Target: a density of 9.24 g/cm³, within 0.05 g/cm³, for W3MoSi8 (C2/m). Setting varied: biaxial strain in the (010) plane. Method: PBEsol in VASP 6.6.1. The accessible settings are limited to -3, -1.5, 0, +1.5 and +3 %.

The first run, at 0 %, gives 9.04 g/cm³. The value so far is too low. Since stretching a crystal usually lowers its density, the next run uses -3 %, which gives 9.50 g/cm³. A straight line through the last two runs reaches the target at about -1.3 %. The nearest available setting, -1.5 %, gives 9.27 g/cm³. The target is reached at -1.5 % with 9.27 g/cm³, after three runs in total.

The table gives every run from this text, in order of execution.

| strain (%) | density (g/cm³) |
|---|---|
| 0 | 9.04 |
| -3 | 9.50 |
| -1.5 | 9.27 |